Which of the films that contain tantalum has the wanted surface energy

Which of 12 films that contain tantalum has a surface energy of 0.8 J/m², within 0.1 J/m²? The surface energy is calculated for one candidate at a time with PBE in Quantum ESPRESSO.

The candidates and their mean nearest-neighbour distances, as found in earlier calculations, are these:

```
candidate         crystal structure    film  mean nearest-neighbour distance (Å)
TaAlRu2(110)                 P4/mmm   8.8 Å                                 2.61
TaW2(010)                      Fmmm  11.5 Å                                 2.74
ZrTaCN(11-20)                   R3m   4.8 Å                                 2.16
Ta2VC3(001)                    Immm  14.0 Å                                 2.14
TaNbO5(010)                      Cm   9.6 Å                                 1.88
Ta2NbC3(010)                   Immm   9.0 Å                                 2.14
LuTaO4(010)                    C2/c   5.4 Å                                 1.91
Li2TaNbO6(11-20)                R-3   7.8 Å                                 1.90
TaN(10-10)                    P-62m  12.1 Å                                 2.09
TaAlO4(001)                    C2/m  12.4 Å                                 1.88
TiTa2W3(100)                   P2/m   5.6 Å                                 2.61
TiTaSi3Ge(100)                   C2   4.3 Å                                 2.54
```

For films that contain tantalum, previous calculations show a trend: the mean nearest-neighbour distance and the surface energy mostly rise together. A larger mean nearest-neighbour distance therefore suggests a higher surface energy.

The first candidate is LuTaO4(010), with a surface energy of 1.3 J/m². The result is above the target. We turn to TaNbO5(010), whose mean nearest-neighbour distance is smaller at 1.88 Å, and obtain 0.7 J/m². The search stops here, since this crystal meets the requirement. It took two runs.